The aim is to find the pressure at which the lattice parameter c of ZrHfN2 (P3m1) reaches 21.7822 Å, to within 0.0100 Å. This is answered with MACE-MPA-0 calculations in MACE 0.3.16. It should be borne in mind that the workflow permits runs at 0, 3, 6 and 12 GPa alone.

The search begins at 0 GPa, where the value is 21.8577 Å. It is known that pressure usually shortens the lattice parameters. With the present value too high, the search therefore moves to 3 GPa, which returns 21.7802 Å. That lies within tolerance of the target of 21.7822 Å, and the search stops after two runs.